The task is to find which of 10 crystals of space group P-3m1 that contain silicon reaches a minimum optical phonon frequency of 24.25 cm⁻¹ ±3.00 cm⁻¹. Candidates are run one by one with PET-MAD-S 1.6 in UPET 0.3.1.

Each candidate's volume per atom, from earlier calculations:

```json
[
  {"candidate": "ZnIr2Si2", "volume per atom (Å³)": 14.6},
  {"candidate": "K2PtSi2", "volume per atom (Å³)": 37.7},
  {"candidate": "SiGe", "volume per atom (Å³)": 21.4},
  {"candidate": "Si2Ge", "volume per atom (Å³)": 21.0},
  {"candidate": "SrAl2GaSi", "volume per atom (Å³)": 23.3},
  {"candidate": "Nb4Si2CN", "volume per atom (Å³)": 13.8},
  {"candidate": "Na2PtSi2", "volume per atom (Å³)": 28.8},
  {"candidate": "Hf2TiSi3", "volume per atom (Å³)": 17.9},
  {"candidate": "SiSn", "volume per atom (Å³)": 27.0},
  {"candidate": "LiCu3Si2", "volume per atom (Å³)": 14.2}
]
```

For crystals of space group P-3m1 that contain silicon, previous calculations show volume per atom and minimum optical phonon frequency mostly moving in opposite directions: a larger volume per atom, a lower minimum optical phonon frequency. The choice follows from that.

First candidate SiGe, result 94.50 cm⁻¹. Since the value is too high, the next candidate is K2PtSi2, whose volume per atom is larger (37.7 Å³). Result: 22.93 cm⁻¹. This crystal fits, so the search stops.